### Density of ScInN2 (P2/m) as a function of share of In replaced by Ga

The question is this. At what share of In replaced by Ga does the density of ScInN2 (P2/m) reach 6.30 g/cm³, within 0.04 g/cm³? We answer it with PET-MAD-S 1.6 calculations in UPET. Runs are only possible at 0, 33.3, 66.7 and 100 %.

A first calculation at 66.7 % gives 5.99 g/cm³. That is too low. A second point is needed to see the trend. At 0 % the value is 6.54 g/cm³. On a straight line through the last two results, the target lies at about 29 %. At 33.3 %, the nearest available setting, we get 6.28 g/cm³. That lies within the tolerance. The search is complete after three runs.